Sought: a crystal, out of 8 crystals of two elements, whose Debye temperature is within 10 K of 286 K. Method: vdW-DF-cx. Program: SIESTA 5.4.2. One candidate per run.

Table: volume per atom of the candidates, from earlier calculations.

```
candidate    structure  volume per atom (Å³)
GeTe               R3m                27.736
NbMo2             Fmmm                16.119
LuS          rock salt                18.988
GaN           wurtzite                11.666
NbIr3       Cu3Au type                14.730
SiC        zinc blende                10.575
MgTe         rock salt                26.613
CoMo2             Fmmm                13.631
```

Trend for crystals of two elements from earlier results: larger volume per atom, mostly lower Debye temperature. The search follows this trend.

The first candidate is CoMo2. Its Debye temperature comes out as 393 K. Too high. Moving to a larger volume per atom, NbMo2 (16.119 Å³) is calculated next and gives 432 K. The rule fails for NbMo2, whose result is further from the target. The volume per atom is not all that counts. Since the result exceeds the target, the search turns to MgTe, whose volume per atom is larger, at 26.613 Å³. Its result is 294 K. This crystal satisfies the tolerance for the target value 286 K, which ends the search after three runs.